Our goal is a uniaxial stress of −3.26 GPa for TaNbV2O8 (C2/m), within 0.30 GPa, and the setting we can change is the strain along [100] under uniaxial stress. We find it by running MACE-MPA-0 calculations in MACE 0.3.16. The settings available to us are limited to -3, -1.5, +1.5 and +3 %, so the search has to stay within these values.

As a starting point we choose −1.5 %, and the calculation gives −1.71 GPa. The value so far is too high. We know that more stretching needs more tensile stress, so the next setting should lie on the side this points to. We try −3 %, which gives −3.36 GPa. Because this is within the tolerance, the search is finished after two runs.